Calculations with PBE in SIESTA locate the biaxial strain in the (0001) plane at which the maximum zone-centre phonon frequency without LO shift of ZnO (wurtzite) comes to 561.5 cm⁻¹, accepting a deviation of 1.0 cm⁻¹. We compute this quantity only at -2.4, -1.6, -0.8 and 0 %.

At 0 %, the calculation yields 536.6 cm⁻¹.

Because the first run sits at an extreme setting and its value falls short of the target, every remaining candidate lies on one side. The next run uses -1.6 % and yields 561.5 cm⁻¹. This run satisfies the tolerance and completes the search.